# Searching crystals of three elements for a wanted band gap

The aim here is to find, among 11 crystals of three elements, one with a band gap of 0.907 eV to within 0.070 eV. Each candidate is calculated in turn using PBE in PySCF. Before these calculations, all structures were relaxed with PBEsol.

The candidates and their known mean atomic mass are as follows.

| candidate | mean atomic mass (u) |
|---|---|
| AuSbSe2 (P3m1) | 119.2 |
| CdPbS2 (P4/mmm) | 95.9 |
| NiPdSi2 (P4mm) | 55.3 |
| Sr3ReH7 (P6_3/mmc) | 41.5 |
| NbFeSb (half-Heusler) | 90.2 |
| Al3SbAs2 (Cmc2_1) | 58.8 |
| Cs2PtCl6 (Fm-3m) | 74.8 |
| SrTiO3 (P4mm) | 36.7 |
| FeNiSe2 (P-3m1) | 68.1 |
| In3BN4 (P3m1) | 51.4 |
| TaNbSi (P3m1) | 100.6 |

The choice is guided by earlier results for crystals of three elements: those whose mean atomic mass is higher mostly have a band gap that is smaller. The search opens with NiPdSi2, and its band gap is 0.000 eV. That is too low, so we turn to a crystal with a lower mean atomic mass: SrTiO3, whose mean atomic mass is 36.7 u. It gives 1.838 eV. A straight line through the last two results puts the target at a mean atomic mass of about 46.1 u. Of the remaining candidates, Sr3ReH7 (41.5 u) comes closest, and it gives 0.863 eV. This is the crystal we were looking for, so the search stops here.